**Finding the biaxial strain in the (001) plane at which KGaSe2 (I-42d) reaches a target minimum direct gap**

To find the biaxial strain in the (001) plane at which the minimum direct gap of KGaSe2 (I-42d) is 2.22 eV, within 0.01 eV, I ran a series of calculations with r2SCAN in VASP. Bear in mind that the calculations can be set up at 0, +0.8, +1.6 and +2.4 % and at no other settings.

My starting point was 0 %, and the result there was 2.30 eV.

Because the run at the end of the range already gave too high a value, the remaining candidates all lay on one side of it. Of those, +0.8 % was next, and it gave 2.22 eV.

Since this lies within the tolerance, the search was complete after two runs.